For PbF2 (fluorite), we search for the biaxial strain in the (001) plane that gives a volume per atom of 18.37 Å³, with a tolerance of 0.05 Å³. The calculations use PBE in GPAW. You can pick from -2.4, -1.2, 0, +1.2 and +2.4 %, and no other settings are possible for the runs.

The first setting is +1.2 %, which gives 18.16 Å³.
We know that stretching a crystal usually gives it more volume. With the current value too low, that points towards +2.4 %, and the run there gives 18.39 Å³.
The result lies within the tolerance, which completes the search.